**Finding the biaxial strain in the (001) plane that gives ZnTe (zinc blende) a chosen density**

For ZnTe (zinc blende), we look for the biaxial strain in the (001) plane that gives a density of 5.662 g/cm³, to within 0.007 g/cm³. Each run is an r2SCAN+D3(BJ) calculation in VASP. The choice is restricted to -1, 0, +1 and +2 %, since these are the only settings at which a run can be made.

We begin at 0 % and obtain 5.710 g/cm³.
So far the value is too high. Physics gives a clear hint here: stretching a crystal usually lowers its density. Following that hint, we move to +2 % and obtain 5.613 g/cm³.
The last two points, joined by a straight line, reach the target at about +1.0 %. At +1 %, the nearest setting, the result is 5.660 g/cm³.
That is close enough to the target of 5.662 g/cm³, so we stop.